The task is to find the biaxial strain in the (0001) plane that brings the volume per atom of TiSiC2 (P6_3mc) to 11.59 Å³, within 0.03 Å³. Each run is a PBE calculation in Quantum ESPRESSO. Runs are available only at -1.5, 0, +1.5 and +3 %.

The search starts at 0 %, which gives 11.81 Å³.

So far the value is too high. We know that stretching a crystal usually gives it more volume. The search therefore moves to −1.5 %. The result is 11.60 Å³.

With 11.60 Å³ at −1.5 %, the target of 11.59 Å³ is met. The search ends after two runs.